## Strain along [010] under uniaxial stress as a control parameter for the volume per atom of Al2Ru (Fddd)

This section determines which strain along [010] under uniaxial stress brings the volume per atom of Al2Ru (Fddd) to 13.562 Å³ within 0.010 Å³, using PBEsol in VASP. Calculations are available only at -1.5, -0.75, 0, +0.75 and +1.5 %.

The search starts at 0 %, where the result is 13.705 Å³. So far the value is too high. It is known that stretching a crystal usually gives it more volume. The next run accordingly used -1.5 % and obtained 13.569 Å³. This satisfies the tolerance around the target 13.562 Å³, and the search concludes after two runs.